To identify the biaxial strain in the (0001) plane giving a minimum direct gap of 4.207 eV (tolerance 0.020 eV) for Al2O3 (R3m), we performed PBEsol calculations in the unnamed code at several settings. Runs are available at -0.75, 0, +0.75 and +1.5 % and at no other settings.

We began at 0 %, which yields 4.071 eV. The result is under the target. A second calculation at +0.75 %, performed to find out which direction to follow, gives 3.933 eV.

The last two values, joined by a straight line, point to about −0.74 %. Since −0.75 % is the closest available setting, it was used next and gives 4.212 eV. This lies within the tolerance, and the search ends here.

The runs discussed in this section are tabulated below in order of execution.

| strain (%) | minimum direct gap (eV) |
|---|---|
| 0 | 4.071 |
| 0.75 | 3.933 |
| −0.75 | 4.212 |